Share of Pt replaced by Rh and the Young's modulus of Pt (fcc)

At which share of Pt replaced by Rh does the Young's modulus of Pt (fcc) equal 417.0 GPa, within 8.0 GPa? The question is answered by PBEsol calculations in Quantum ESPRESSO. Runs are restricted to the settings 0, 25, 50, 75 and 100 %.

At 50 %, the first run yields 332.2 GPa. Since the value is too low and its dependence on the setting is not yet known, a further run is made at 0 %. It gives 186.2 GPa.

A linear estimate from the last two runs places the target near 79 %. The closest available setting is 75 %, which gives 397.5 GPa. The next run continues in the same direction, to 100 %, as the last step did not go far enough. It gives 437.7 GPa. The search ended without a matching setting. The results for 75 % and 100 %, adjacent among the available settings, bracket the target of 417.0 GPa, yet both lie outside the tolerance. The nearest result, 397.5 GPa, belongs to 75 %, and a straight line between the two results reaches the target at approximately 87 %.

The table below lists each run in the sequence in which it was performed.

\begin{tabular}{lr}
\hline
share replaced (\%) & Young's modulus (GPa) \\
\hline
50 & 332.2 \\
0 & 186.2 \\
75 & 397.5 \\
100 & 437.7 \\
\hline
\end{tabular}